Searching crystals that contain lanthanum for a given maximum zone-centre phonon frequency without LO shift

Using the unnamed code with PBEsol, the maximum zone-centre phonon frequency without LO shift is calculated for one of 12 crystals that contain lanthanum after another, until one comes within 20.00 cm⁻¹ of 406.04 cm⁻¹.

The mean atomic mass of each candidate is already known and listed below.

| candidate | structure | mean atomic mass (u) |
|---|---|---|
| La2MnCdO6 | R-3 | 54.12 |
| La2MnCoO6 | R-3 | 48.77 |
| LaNbS4 | I4_1/a | 60.01 |
| La2NiSiO6 | P4/mmm | 46.06 |
| La2GaInO6 | R3 | 55.84 |
| LaCd2Ge2 | P-3m1 | 101.80 |
| La2CdCu | P4/mmm | 113.44 |
| LaSc2S4Cl | P4/mmm | 49.06 |
| LaTa3O9 | Pnma | 63.52 |
| LaRh3Si2 | P6/mmm | 83.97 |
| LaGa2Pd2 | I4/mmm | 98.24 |
| LaScSe3 | Pnma | 84.16 |

Among crystals that contain lanthanum, a higher mean atomic mass has mostly gone with a lower maximum zone-centre phonon frequency without LO shift in earlier results. That is a useful guide for picking the next candidate.

The search starts with LaScSe3, which gives 270.93 cm⁻¹. Since the result is below the target, a crystal with a lower mean atomic mass comes next. LaTa3O9, at 63.52 u, gives 890.32 cm⁻¹. The last two results, joined by a straight line, suggest a mean atomic mass of about 79.66 u. Next is therefore LaRh3Si2, at 83.97 u, the nearest remaining candidate, giving 404.02 cm⁻¹. That is close enough to 406.04 cm⁻¹, which makes this the crystal the search was after.